**Finding the pressure that gives MgCu2 (cubic Laves) the volume per atom we want**

Our task is to find the pressure at which MgCu2 (cubic Laves) has a volume per atom of 13.346 Å³, within 0.090 Å³. We shall do this by running PBEsol calculations in VASP. Runs are possible at 0, 5, 10, 15 and 20 GPa, and at no other settings in between or beyond these.

At 0 GPa, the first run comes out at 13.937 Å³. At the moment the value is too high. It helps to recall that pressure lowers the volume per atom. Following this, we choose 10 GPa, and the result is 12.871 Å³. The last two runs define a straight line, which crosses the target near 5.5 GPa. The closest setting on offer is 5 GPa. It gives 13.348 Å³. This lies within the tolerance, so the search is finished after three runs.